This entry finds the biaxial strain in the (0001) plane at which the in-plane stress of WSeS (P-3m1) reaches 2.6 GPa, within 0.5 GPa. Calculations with PET-MAD-S 1.6+D3(BJ) in UPET supply each value. Only the settings -2, -1, +1 and +2 % are available for this search.

The initial setting is -2 %, and the result is -5.6 GPa. So far the result is too low, and more stretching needs more tensile stress. The next run therefore uses +1 % and yields 2.7 GPa. This lies within the tolerance, so the search stops here. An interpolation between the runs puts the exact value of 2.6 GPa near +0.96 %.